## Y (hcp): control of the entropy at 298 K by variation of the pressure

The question addressed here is which pressure yields an entropy at 298 K of 44.46 J/(K·mol of atoms) for Y (hcp), within 0.06 J/(K·mol of atoms). It is answered by PBEsol calculations in VASP. The settings accessible to the calculations are restricted to 0, 1, 2 and 4 GPa.

The initial run is performed at 2 GPa and gives 43.78 J/(K·mol of atoms). A second run is required because the first value lies below the target and a single point does not indicate the direction. At 1 GPa, 44.11 J/(K·mol of atoms) is obtained. A straight line through the last two results reaches the target at about -0.1 GPa. The nearest available setting, 0 GPa, gives 44.48 J/(K·mol of atoms). The result therefore agrees with the target of 44.46 J/(K·mol of atoms) within the tolerance, so no further runs were made. In total, three runs were required.